Calculations with DSH in VASP are used to find the share of Ba replaced by Sr at which the band gap of BaO (rock salt) is 5.251 eV, within 0.080 eV. The crystal structures used here had previously been relaxed with r2SCAN. The set of settings at which runs are possible is limited to 0, 25, 50, 75 and 100 %.

Starting at 50 %, the calculation returns 5.098 eV. The value falls short of the target. Since one run does not indicate the direction of change, a second calculation is made at 25 %. It gives 4.888 eV.

Linear estimation from the last two results places the target near 68 %. The closest setting available is 75 %, where the value is 5.516 eV. Neither 50 % nor 75 % gives a result within the tolerance, although they are neighbouring settings and the target, 5.251 eV, lies between their results. The closest result is 5.098 eV, for 50 %. A linear estimate places the target at about 59 %.

The table below lists every run from the preceding description, ordered by time of execution.

```
share replaced (%)  band gap (eV)
50                          5.098
25                          4.888
75                          5.516
```